## Finding the strain along [0001] under uniaxial stress at which CaCuP (P6_3/mmc) reaches a chosen minimum optical phonon frequency

The aim here is a minimum optical phonon frequency of 106.9 cm⁻¹ for CaCuP (P6_3/mmc), accurate to 0.8 cm⁻¹, and the setting to vary is the strain along [0001] under uniaxial stress. All runs use PBEsol in the unnamed plane-wave code. The calculations are limited to a fixed set of settings, namely -3, -1.5, 0, +1.5 and +3 %, and no values in between are available.

Starting at 0 %, we find 102.6 cm⁻¹.

We are too low, but one run does not show which direction raises the value. A second run at +1.5 % gives 98.7 cm⁻¹.

The straight line through the two most recent results crosses the target close to -1.7 %. So we run at -1.5 %, the nearest setting, and get 106.5 cm⁻¹.

That meets the tolerance, and we can stop after three runs.